We sought, among 11 crystals of space group P6_3mc that contain carbon, a crystal with a volume per atom of 12.1 Å³ to within 0.2 Å³. Candidates were calculated one after another with r2SCAN using VASP.

The known values of the mean atomic mass for the candidates are given in the following table.

```
candidate	mean atomic mass (u)
NbTlC2	80.3
TaC	96.5
NbAlWC	78.9
TaGaC2	68.7
AlTlCO	64.8
MoSiC2	37.0
RuMoCN	55.8
GeSiC2	31.2
HfSi2C3	45.1
NbGaC2	46.7
SnC	65.4
```

Earlier results establish a tendency within crystals of space group P6_3mc that contain carbon: those with a higher mean atomic mass mostly have a larger volume per atom. The candidates were chosen with this in mind.

For GeSiC2, the first candidate, the calculation yields 11.2 Å³.

As the result falls short of the target, we turned to a crystal with a higher mean atomic mass, namely HfSi2C3 (45.1 u), which yields 12.1 Å³.

This crystal thus satisfies the target of 12.1 Å³ within the tolerance and is the one sought.